Which of 10 crystals of three elements has a longitudinal speed of sound of 3.621 km/s, within 0.200 km/s? The longitudinal speed of sound is calculated for one candidate at a time, with PBE in GPAW. Earlier calculations provide the volume per atom of every candidate. The values are shown below.

```json
[
  {"candidate": "BeGeAs2", "structure": "I-42d", "volume per atom (Å³)": 20.375},
  {"candidate": "CaLu2S4", "structure": "spinel", "volume per atom (Å³)": 26.098},
  {"candidate": "ZrHfC2", "structure": "P4/mmm", "volume per atom (Å³)": 12.810},
  {"candidate": "Ti2MoB6", "structure": "R-3m", "volume per atom (Å³)": 8.592},
  {"candidate": "GaB2P3", "structure": "P3m1", "volume per atom (Å³)": 14.689},
  {"candidate": "Na3ICl2", "structure": "P-3m1", "volume per atom (Å³)": 26.687},
  {"candidate": "TiGeO3", "structure": "cubic perovskite", "volume per atom (Å³)": 11.704},
  {"candidate": "RuWGe2", "structure": "Heusler", "volume per atom (Å³)": 14.797},
  {"candidate": "In2SeS", "structure": "Pmn2_1", "volume per atom (Å³)": 27.285},
  {"candidate": "Ga4As3P", "structure": "Pmm2", "volume per atom (Å³)": 23.267}
]
```

A trend known from earlier results for crystals of three elements was used: a larger volume per atom mostly goes with a lower longitudinal speed of sound. Ti2MoB6 is calculated first. A longitudinal speed of sound of 10.319 km/s is obtained. The last value lies above the target. Moving to a larger volume per atom, In2SeS (27.285 Å³) is calculated, and 2.707 km/s is obtained. The straight line through the two latest results indicates a volume per atom of about 25.040 Å³. Among those left, CaLu2S4, at 26.098 Å³, is nearest. It yields 4.152 km/s. A straight line through the last two results puts the target at a volume per atom of about 26.534 Å³. Of the remaining candidates, Na3ICl2 comes closest (26.687 Å³), and it gives 3.589 km/s. The target 3.621 km/s is thereby met, so this crystal was taken as the one looked for.